Al4SbAs3 (P-43m) and the biaxial strain in the (001) plane needed for a target mean nearest-neighbour distance

We look for the biaxial strain in the (001) plane that brings the mean nearest-neighbour distance of Al4SbAs3 (P-43m) to 2.4819 Å, within 0.0009 Å, using LDA+SOC calculations in the unnamed plane-wave code. Only the settings -0.75, 0, +0.75 and +1.5 % are available for calculation.

A first calculation at -0.75 % yields 2.4693 Å. So far the result is too low, and physics points the way: stretching a crystal usually moves its atoms apart. The search therefore tries 0 % and obtains 2.4757 Å. Drawing a straight line through the two latest points puts the target near +0.73 %. At +0.75 %, the nearest setting we can use, the value is 2.4816 Å. This one is within the tolerance, and the search finishes.